The question is which of 10 crystals that contain selenium has a mean nearest-neighbour distance of 2.673 Å, within 0.010 Å. I calculate the mean nearest-neighbour distance for one candidate at a time with Stillinger-Weber in LAMMPS. I use the known mean atomic mass of each candidate, given in this table:

| candidate | structure | mean atomic mass (u) |
|---|---|---|
| Zn7Se2S5 | R3m | 55.4 |
| Cd2Hg2SeS3 | Pmm2 | 100.1 |
| Zn6SeS5 | P-4m2 | 52.6 |
| Cd6TeSe3S2 | P2 | 91.9 |
| ZnCd3SeS3 | P3m1 | 72.2 |
| Hg6Te3SeS2 | Cm | 144.1 |
| Cd4HgTe2Se3 | Cm | 114.2 |
| ZnCd3TeSe3 | R3m | 95.9 |
| ZnCd2TeSe2 | P3m1 | 96.0 |
| Cd4Hg4Te6SeS | Pmm2 | 133.0 |

I guide the choice by a trend seen in earlier results for crystals that contain selenium: those with a higher mean atomic mass mostly have a larger mean nearest-neighbour distance.

I start with Zn7Se2S5. Its mean nearest-neighbour distance comes out as 2.360 Å. The value is below the target. I move to Cd4Hg4Te6SeS, whose mean atomic mass is higher (133.0 u), and obtain 2.684 Å. Too high. The next candidate has a lower mean atomic mass: Cd4HgTe2Se3 (114.2 u). The result is 2.663 Å. This is the crystal sought. The search is complete.